Which of 15 crystals that contain phosphorus has an effective hole mass of 0.157 mₑ, within 0.020 mₑ? Candidates are calculated one after another with PBEsol in the unnamed plane-wave code.

Values of minimum direct gap already calculated for the candidates are collected in the following table.

| candidate | minimum direct gap (eV) |
|---|---|
| AlGaSbP (R3m) | 0.41 |
| Al2In3P5 (I-4m2) | 1.21 |
| Ga3CuP2Se2 (P-4m2) | 0.44 |
| Al3SbAsP (P3m1) | 0.64 |
| Ru3OsP8 (C2/m) | 1.03 |
| AlGaIn4P6 (Cm) | 0.96 |
| GaIn2AsP2 (Cc) | 0.49 |
| Ga4As3P (Amm2) | 0.70 |
| AlGaAsP (Pm) | 1.33 |
| B6PN5 (P31m) | 3.40 |
| Al2In3P5 (R3m) | 1.18 |
| Li3PS4 (Pmn2_1) | 2.68 |
| Al2B4Sb2As3P (Cm) | 0.49 |
| Al3In2As2P3 (R3m) | 0.99 |
| Ga6As5P (Cm) | 0.62 |

Earlier results for crystals that contain phosphorus show that those with a larger minimum direct gap mostly have a larger effective hole mass. This is used to guide the choice of candidates.

First, B6PN5 is calculated. Its effective hole mass is 0.663 mₑ. Too high. A smaller minimum direct gap is chosen next, that of Li3PS4 (2.68 eV), which yields 1.385 mₑ. Li3PS4 does not follow the rule of thumb, as its result moved away from the target. The minimum direct gap thus does not account for everything, and the search is continued. Since the value is too high, AlGaSbP is calculated next for its smaller minimum direct gap of 0.41 eV. The result is 0.147 mₑ. With three runs made in total, this crystal is identified as the one sought.